# Crystals that contain silver: screening for a target density

Which of 11 crystals that contain silver has a density of 4.858 g/cm³, within 0.200 g/cm³? We calculate the density one candidate at a time with MACE-MPA-0 in MACE.

Each candidate comes with a known mean atomic mass, listed below.

| candidate | mean atomic mass (u) |
|---|---|
| AlAg (R-3m) | 67.43 |
| NbAg3Te3Se (R3m) | 109.79 |
| RbK2Cr2AgO8 (P-3m1) | 35.97 |
| InFeAgPd (F-43m) | 96.24 |
| AlAg3 (Cu3Au type) | 87.65 |
| Al6Ni3Ag (P-3m1) | 44.58 |
| AgSbS2 (R3m) | 73.44 |
| Sc4Cu3AgO8 (R-3m) | 37.90 |
| Mg2Ag2CO (R3m) | 48.73 |
| CoAgO2 (P6_3/mmc) | 49.70 |
| Ni3Ag2Sn2 (C2/m) | 89.89 |

The choice follows a trend from earlier results for crystals that contain silver: where the mean atomic mass is higher, the density is mostly higher.

For Ni3Ag2Sn2, the first candidate, we get 8.442 g/cm³. We are above the target and move to a lower mean atomic mass: Al6Ni3Ag, at 44.58 u, yields 4.991 g/cm³. With this result the crystal matches 4.858 g/cm³, and the search stops after two runs.